Using PBE in GPAW 26.7.0, we look for the pressure that brings the band gap of HfSn3O8 (P-4m2) to 1.456 eV, with a tolerance of 0.020 eV. The available settings are limited to 0, 4, 8 and 16 GPa.

We start at 0 GPa and get 1.200 eV. The value from the first run, made at one end of the range of settings, is too low. The remaining candidates all lie on one side of it. Taking 8 GPa next, we get 1.452 eV. This is close enough to the target, and no further runs are needed.